### Adjusting the share of Ge replaced by Si to set the lattice parameter c of MgGeN2 (Pna2_1)

This section asks which share of Ge replaced by Si gives MgGeN2 (Pna2_1) a lattice parameter c of 5.20 Å, within 0.01 Å. Each run is a PBE calculation in VASP. The choice is restricted to the settings 0, 25, 50, 75 and 100 %, since runs are possible at these values only.

Our first run is at 50 % and gives 5.13 Å. The result lies below the target. To learn which way to go, we add a run at 25 %, which gives 5.17 Å.

From a linear estimate based on the last two runs, the target lies at about 6 %. Running at 0 %, the nearest available setting, yields 5.22 Å. No available setting works here. The neighbouring settings 0 % and 25 % bracket the target of 5.20 Å, yet both miss it by more than the tolerance. The closest result comes from 0 %, at 5.22 Å. Drawing a straight line between the two results puts the target at roughly 10 %.

All runs mentioned above appear in the table below, arranged in the order in which they were performed.

| share replaced (%) | c (Å) |
|---|---|
| 50 | 5.13 |
| 25 | 5.17 |
| 0 | 5.22 |